This section determines the share of Al replaced by Ga for which AlCdBiTe (R3m) attains a lattice parameter c of 7.8991 Å, to within 0.0010 Å, using HISS calculations in the unnamed code. The calculations are possible at the settings 0, 33.3, 66.7 and 100 % and at no others.

As a starting point, a run at 33.3 % yields 7.9099 Å.

With the value above the target and only one run available, it is not clear in which direction to proceed, so the setting is tried at 66.7 % as well. This gives 7.9165 Å.

Since the last step led away from the target, the setting is moved to the opposite side, to 0 %, and gives 7.8998 Å.

This result lies close enough to the target, so no further runs are needed.